**Finding a crystal with a given transverse speed of sound among crystals that contain zirconium**

Here is our question. Which of 11 crystals that contain zirconium has a transverse speed of sound of 3.1 km/s, within 0.1 km/s? We calculate the transverse speed of sound for one candidate at a time, using PET-MAD-S 1.6 in UPET 0.3.1. For each candidate, the mean nearest-neighbour distance has been calculated before. These values are collected below.

| candidate | structure | mean nearest-neighbour distance (Å) |
|---|---|---|
| ZrTaN2 | P-6m2 | 2.225 |
| Zr2SiN4 | I-42d | 1.841 |
| ZrNbCN | P3m1 | 2.255 |
| ZrMoSi2 | R-3m | 2.545 |
| ZrHfRe4 | P6_3mc | 2.739 |
| ZrHf2TiN4 | Pmm2 | 2.217 |
| ZrAlAg | Imma | 2.811 |
| ZrTi2N3 | P2/m | 2.162 |
| ZrTiN2 | P4/mmm | 2.222 |
| Zr4HfN5 | R-3m | 2.280 |
| ZrAl2 | cubic Laves | 2.796 |

The mean nearest-neighbour distance is a good guide here. For crystals that contain zirconium, earlier results show that a larger mean nearest-neighbour distance mostly means a lower transverse speed of sound. We choose candidates with this in mind.

The first candidate is ZrHf2TiN4. Its transverse speed of sound comes out as 3.6 km/s. The result is above what we want. We turn to Zr4HfN5, which has a larger mean nearest-neighbour distance of 2.280 Å. Its calculation gives 3.9 km/s. This step did not help. The result for Zr4HfN5 went the wrong way. The mean nearest-neighbour distance is only a rough guide. So we keep searching. As the result exceeds the target, the next candidate has a larger mean nearest-neighbour distance. ZrMoSi2 (2.545 Å) yields 3.1 km/s. This crystal is the one we wanted. The search ends after three runs.